# Which strain along [100] under uniaxial stress gives Cs2TaAgS4 (Fddd) the wanted volume per atom

I looked for the strain along [100] under uniaxial stress that brings the volume per atom of Cs2TaAgS4 (Fddd) to 31.20 Å³, within 0.04 Å³, using PET-OMAD-S in UPET and trying one setting after another. The settings open to us are -1.5, 0, +1.5 and +3 %, and no other values can be run.

My starting point was 0 %, and the result there was 31.45 Å³.

The value so far was too high, and since stretching a crystal usually gives it more volume, the next setting had to lie on the side that corrects this. I chose -1.5 %, which gave 31.22 Å³. Since this lies within the tolerance, the search was complete after two runs.